### A crystal with a chosen mean nearest-neighbour distance, picked from crystals of space group P6_3/mmc

Question: which of 11 crystals of space group P6_3/mmc has a mean nearest-neighbour distance of 2.614 Å, within 0.050 Å? The mean nearest-neighbour distance is calculated with PBE in VASP 6.6.1, one candidate at a time.

Candidates and their known mean atomic mass:

```
candidate  mean atomic mass (u)
TaRu3                       121
Zn3Cu                        65
Na2AgSn                      68
SnO2                         50
GeO2                         35
CaHBr                        40
SiO2                         20
TaC                          96
Na2InSn                      70
LaMoGe3                      91
LiBiO2                       62
```

Earlier results for crystals of space group P6_3/mmc show that a higher mean atomic mass mostly goes with a larger mean nearest-neighbour distance. This guides the choice.

Na2AgSn is calculated first. It gives 3.054 Å.

That is too high. So the next candidate has a lower mean atomic mass: CaHBr, with 40 u. It gives 2.560 Å.

By a straight line through the two latest results, the target lies near a mean atomic mass of 43 u. SnO2 is closest among the rest, at 50 u, and gives 1.930 Å.

The result for SnO2 moved away from the target, against the rule of thumb. So the mean atomic mass is not all that counts. The search goes on. Since the result was below the target, I moved to Zn3Cu, with a higher mean atomic mass of 65 u, and got 2.642 Å.

This is the one that was looked for, with the target of 2.614 Å met.